The question is which of 13 crystals that contain tellurium has a density of 5.607 g/cm³. A tolerance of 0.200 g/cm³ is allowed. Each candidate is calculated one at a time with WC in Quantum ESPRESSO.

The following table shows the mean atomic mass for each candidate. These values are known in advance.

<table>
<tr><th>candidate</th><th>mean atomic mass (u)</th></tr>
<tr><td>KLiHgTe2 (I-4m2)</td><td>100.37</td></tr>
<tr><td>KLiCdTe2 (I-4m2)</td><td>82.73</td></tr>
<tr><td>SnTe (CsCl type)</td><td>123.16</td></tr>
<tr><td>KLiMgTe2 (I-4m2)</td><td>65.11</td></tr>
<tr><td>ZnTe (wurtzite)</td><td>96.49</td></tr>
<tr><td>PdTe2 (CdI2 type)</td><td>120.54</td></tr>
<tr><td>HfTe2 (CdI2 type)</td><td>144.56</td></tr>
<tr><td>ZnHg3Te4 (P-43m)</td><td>147.19</td></tr>
<tr><td>ZrTeO (half-Heusler)</td><td>78.27</td></tr>
<tr><td>GeBiSbTe4 (I-4m2)</td><td>130.54</td></tr>
<tr><td>KLiZnTe2 (I-4m2)</td><td>73.32</td></tr>
<tr><td>Rb2Te (antifluorite)</td><td>99.51</td></tr>
<tr><td>PbTe (P6_3/mmc)</td><td>167.40</td></tr>
</table>

The choice rests on earlier results for crystals that contain tellurium. There, a higher mean atomic mass mostly comes with a higher density.

The first calculation is for SnTe. It yields 7.376 g/cm³. This is too high. So a crystal with a lower mean atomic mass comes next. That is KLiCdTe2, with a mean atomic mass of 82.73 u. It gives 4.551 g/cm³. A linear estimate asks for a mean atomic mass of about 97.84 u. Of the remaining crystals, ZnTe is nearest, with 96.49 u. This gives 5.721 g/cm³. Target reached: ZnTe gives 5.721 g/cm³. In total, three runs were made.